Which of 11 crystals that contain silicon has an effective electron mass of 0.327 mₑ, within 0.010 mₑ? The effective electron mass is calculated with PBE in the unnamed code, one candidate at a time. The candidates and their minimum direct gaps, known from earlier runs:

| candidate | structure | minimum direct gap (eV) |
|---|---|---|
| ZrHf2Si4SnO16 | Immm | 2.135 |
| Si2N2O | Imm2 | 4.698 |
| ZnSiO3 | Cm | 0.802 |
| SiGe3Sn4N8 | P1 | 1.639 |
| Si9Ge5 | R3m | 0.817 |
| CdSi2SnO7 | C2 | 2.816 |
| Si5SnC6 | Pm | 1.199 |
| SiO2 | C2 | 5.649 |
| LiSiNO | Pca2_1 | 5.417 |
| Si3N4 | P6_3/m | 4.452 |
| Zn4SiGeSn2O12 | R3 | 1.487 |

Earlier results for crystals that contain silicon show that those with a larger minimum direct gap mostly have a larger effective electron mass. Used this to choose the next candidate.

Started with CdSi2SnO7. Its effective electron mass comes out at 0.358 mₑ. That is above the target. Moved to a smaller minimum direct gap with ZrHf2Si4SnO16, at 2.135 eV. Result: 0.637 mₑ. ZrHf2Si4SnO16 breaks the rule of thumb, moving away from the target. So the minimum direct gap does not settle the matter by itself. Carrying on. Result above target. Next candidate ZnSiO3, whose minimum direct gap of 0.802 eV is smaller. It gives 0.323 mₑ. Match found: this is the crystal that was looked for. Search closed.